Which thickness of a film with (100) faces gives CoNiSi2 (Pmn2_1) a density of states near the Fermi level of 0.50 states/eV per atom, within 0.01 states/eV per atom, is determined here by calculations with PBE in CP2K 2026.2. Runs could be performed at 4.8, 6.3, 7.9 and 9.5 Å and at no other settings.

Starting at 4.8 Å, the value obtained is 0.60 states/eV per atom.
With the first run placed at the extreme end of the range and its result too high, the search could only move in one direction. 6.3 Å was therefore tried next, giving 0.52 states/eV per atom.
The direction was right, the distance not. At 9.5 Å, further along, the value is 0.45 states/eV per atom.
Next comes 7.9 Å, between 6.3 Å and 9.5 Å, whose results enclose the target. It gives 0.50 states/eV per atom.
That result is within the tolerance, and no further runs were needed.

Below, each of the runs described in this section is listed in the order in which it was made.

```
thickness (Å)  DOS within 0.2 eV of the Fermi level (states/eV per atom)
4.8                                                                 0.60
6.3                                                                 0.52
9.5                                                                 0.45
7.9                                                                 0.50
```